Which of the crystals that contain sulfur has the wanted maximum zone-centre phonon frequency without LO shift

This search goes through 12 crystals that contain sulfur to find one whose maximum zone-centre phonon frequency without LO shift is 289 cm⁻¹, within 4 cm⁻¹. Candidates are run one at a time with PBE+D4 in CP2K.

Earlier calculations have already provided the mean nearest-neighbour distance of these candidates. They are listed here.

```
candidate  structure  mean nearest-neighbour distance (Å)
La2Se2S        P-6m2                               2.9007
CuS         P4_2/mmc                               2.2867
CdHgTeS         Pmm2                               2.6443
GaTlS2         P-6m2                               2.4878
Zn3CdS4         Amm2                               2.3484
InS              R3m                               2.5410
ZnHgS2         P-4m2                               2.4023
In4TeSe2S       P3m1                               2.6869
Al2SeS         P-6m2                               2.3825
ZnCdSeS         P3m1                               2.4227
In2SeS         P-3m1                               2.6033
Cd2SeS          P3m1                               2.5694
```

In earlier results for crystals that contain sulfur, the maximum zone-centre phonon frequency without LO shift has mostly been lower where the mean nearest-neighbour distance is larger, so the mean nearest-neighbour distance serves as a guide for picking candidates. The search begins with Zn3CdS4, whose maximum zone-centre phonon frequency without LO shift is 347 cm⁻¹. The target lies below this result, so the search continues with GaTlS2, which has a larger mean nearest-neighbour distance of 2.4878 Å. It yields 349 cm⁻¹. Here the rule of thumb fails: the result for GaTlS2 lies further from the target. The mean nearest-neighbour distance is only part of the picture, and the search continues. Since the value is too high, we pick In2SeS, whose mean nearest-neighbour distance is larger at 2.6033 Å. The calculation gives 278 cm⁻¹. Fitting a straight line to the last two results places the target at a mean nearest-neighbour distance of about 2.5854 Å. Cd2SeS, at 2.5694 Å, is the closest of those left, and its result is 262 cm⁻¹. The result for Cd2SeS does not follow the rule of thumb and moves away from the target. We keep in mind that the mean nearest-neighbour distance is not the only factor and go on. Since the value is too low, we pick InS, whose mean nearest-neighbour distance is smaller at 2.5410 Å. The calculation gives 291 cm⁻¹. Since this matches 289 cm⁻¹ within the tolerance, the search ends with this crystal.